# Steering the electron affinity of MgTe (wurtzite) with the thickness of a film with (10-10) faces

The electron affinity of MgTe (wurtzite) should come to 3.048 eV, within 0.007 eV. The question is which thickness of a film with (10-10) faces achieves this, and SCAN calculations in VASP settle it. The atomic positions and cells come from an earlier relaxation with r2SCAN. Runs were possible at a fixed set of values, namely 4, 7.9, 11.9 and 15.8 Å.

The search begins at 7.9 Å, which gives 3.033 eV.

Too low, then. One point alone does not reveal the direction, so the next run is at 4 Å. It returns 2.617 eV.

Wrong direction, then. The search switches to the other side, at 11.9 Å, which yields 3.051 eV.

It lies within the tolerance of the target. No further run is needed.